I sought, among 10 crystals of four elements, a crystal with a band gap of 2.1 eV within 0.1 eV. The band gap was computed with G0W0@PBE in VASP 6.6.1, one candidate at a time. The geometries come from an earlier relaxation with rev-vdW-DF2.

The candidates and their known mean atomic masses are as follows.

| candidate | structure | mean atomic mass (u) |
|---|---|---|
| Ge3PbSe3S | Pm | 86.76 |
| Ga2B2AsN3 | Pmm2 | 34.75 |
| ZnPbNCl | P3m1 | 80.51 |
| PtSn2SeS5 | P3m1 | 74.64 |
| Mo4Te2Se3S3 | Pm | 81.01 |
| AlGa2BN4 | P3m1 | 29.16 |
| GeBi3SbTe7 | P3m1 | 142.88 |
| YGa2BN4 | P3m1 | 36.90 |
| SnPbSeS | Pm | 109.24 |
| Ga4TeSe2S | Cm | 74.56 |

Earlier results for crystals of four elements show that those with a higher mean atomic mass mostly have a smaller band gap. I use this to guide the choice of the next candidate.

I began with Ga4TeSe2S, for which the band gap comes out as 0.9 eV. Too low. The next choice is therefore AlGa2BN4, with a lower mean atomic mass of 29.16 u. Its result is 3.7 eV. The result is above the target. Moving to a higher mean atomic mass, I took YGa2BN4, at 36.90 u, which gives 2.0 eV. That matches the target of 2.1 eV, and the search among the crystals is complete.